Adjusting the biaxial strain in the (001) plane to bring LiAl2Rh (Heusler) to a target maximum zone-centre phonon frequency without LO shift

The task is to find the biaxial strain in the (001) plane for which the maximum zone-centre phonon frequency without LO shift of LiAl2Rh (Heusler) equals 454.06 cm⁻¹, allowing 0.40 cm⁻¹. Runs are done with PBEsol in GPAW. Possible settings for the runs: -1, 0, +1 and +2 % only.

First run at 0 %: 455.77 cm⁻¹. Too high so far, and one run does not show which way to move. Second run at -1 %: 460.21 cm⁻¹. The value moved the wrong way. Switched to the opposite side, +1 %, which gives 453.94 cm⁻¹. Inside the tolerance, so search finished. Total: three runs. The runs, interpolated, would give exactly 454.06 cm⁻¹ at about +0.93 %.